# Determination of the share of Ta replaced by Nb that gives Ta3N5 (Cmcm) a specified formation energy

This memo describes a search for the share of Ta replaced by Nb at which Ta3N5 (Cmcm) has a formation energy of -1.015 eV/atom, with a tolerance of 0.009 eV/atom. The calculations use PBEsol in Quantum ESPRESSO. Only the following settings can be evaluated: 0, 33.3, 66.7, 83.3 and 100 %.

The first run, at 66.7 %, gives -1.067 eV/atom. With the value too low and only one run available, the correct direction is unknown. A run at 0 % gives -1.183 eV/atom. Drawing a straight line through the two most recent results gives an estimate of about 97 %. At 100 %, the nearest setting available, the value is -1.012 eV/atom. The result agrees with the target of -1.015 eV/atom within the tolerance, so no further runs are needed.